Which of the crystals with the zinc-blende structure that contain selenium has the wanted band gap

There are 9 crystals with the zinc-blende structure that contain selenium to choose from. We look for one with a band gap of 1.22 eV, within 0.10 eV, calculating one candidate at a time with PBEsol in the unnamed code. We know the mean atomic mass of all candidates beforehand. It is given in the table.

```json
[
  {"candidate": "PbSe", "mean atomic mass (u)": 143},
  {"candidate": "HgSe", "mean atomic mass (u)": 140},
  {"candidate": "BeSe", "mean atomic mass (u)": 44},
  {"candidate": "ZnSe", "mean atomic mass (u)": 72},
  {"candidate": "CaSe", "mean atomic mass (u)": 60},
  {"candidate": "CdSe", "mean atomic mass (u)": 96},
  {"candidate": "SnSe", "mean atomic mass (u)": 99},
  {"candidate": "MgSe", "mean atomic mass (u)": 52},
  {"candidate": "TiSe", "mean atomic mass (u)": 63}
]
```

Among crystals with the zinc-blende structure that contain selenium, a higher mean atomic mass has in earlier results mostly gone together with a smaller band gap. The search draws on this tendency.

Starting with MgSe, we obtain 2.52 eV. Too high a result points to a crystal with a higher mean atomic mass. The choice is CdSe, with 96 u. It yields 0.48 eV. The straight line through the previous two results points to a mean atomic mass of about 80 u. The nearest candidate left is ZnSe, whose mean atomic mass is 72 u. The result is 1.23 eV. This lies within the tolerance. This crystal is the one that was sought.